We have 10 crystals with the spinel structure and want one whose maximum zone-centre phonon frequency without LO shift is 373.2 cm⁻¹, give or take 10.0 cm⁻¹. The maximum zone-centre phonon frequency without LO shift is calculated with UPET at the PET-OMat-S level, one crystal at a time. Here is the mean nearest-neighbour distance of each candidate, as found in earlier calculations.

```
candidate  mean nearest-neighbour distance (Å)
MnIn2O4                                 2.1526
ZrFe2O4                                 2.0471
ZnCr2S4                                 2.3717
Mg2GeO4                                 1.8863
Mn2SiO4                                 1.8313
ZnAl2S4                                 2.3741
Ga2FeO4                                 2.0296
HfFe2O4                                 2.0339
MgIn2O4                                 2.0988
Rb2WO4                                  2.1387
```

For crystals with the spinel structure, earlier results suggest that the maximum zone-centre phonon frequency without LO shift is mostly lower where the mean nearest-neighbour distance is larger. This is our guide in choosing the next candidate.

The search starts with Mn2SiO4, for which we obtain 782.2 cm⁻¹. We are above the target, so we go to ZnCr2S4, whose mean nearest-neighbour distance is larger at 2.3717 Å. This gives 367.6 cm⁻¹. The result is near enough to 373.2 cm⁻¹, and this crystal is the one we wanted.